Target: a band gap of 2.09 eV, within 0.10 eV, among 12 crystals that contain oxygen. Each candidate is calculated in turn with PBEsol+DMFT in w2dynamics 1.1.5 on the bands of Quantum ESPRESSO 7.5. All geometries come from an earlier relaxation with HSE06. The calculations assume a paramagnet at 600 K. Already available for all candidates is the mean atomic mass, shown below.

```
candidate  structure  mean atomic mass (u)
RuPb2BiO6      Fm-3m                 82.04
MoO2        fluorite                 42.65
Co2As2O7        C2/m                 34.52
TiZn2SnO6         R3                 39.33
SrCrO2        P4/mmm                 42.90
Ca2RuBiO6      Fm-3m                 48.62
TiGeN2O           Cc                 32.90
SrMnTeO6        P312                 40.68
MgMnW2O8          P2                 47.91
CaNbNO2         P4mm                 35.80
Mg4VO5          I4/m                 22.82
SrSc2TiO6     P4/mmm                 32.14
```

Among crystals that contain oxygen, a higher mean atomic mass has mostly gone with a smaller band gap in earlier results, and the search uses this as a guide. Co2As2O7 was calculated first and gives 3.30 eV. That is too high, so a crystal with a higher mean atomic mass is next: Ca2RuBiO6, with a mean atomic mass of 48.62 u. It gives 0.27 eV. The next choice follows a straight line through the last two results, which reaches the target at a mean atomic mass near 40.15 u. Nearest remaining is SrMnTeO6 (40.68 u), with 2.75 eV. A straight line through the last two results puts the target at a mean atomic mass of about 42.79 u. Of the remaining candidates, SrCrO2 comes nearest (42.90 u), and it gives 2.08 eV. Target of 2.09 eV met. This crystal is the one the search was after.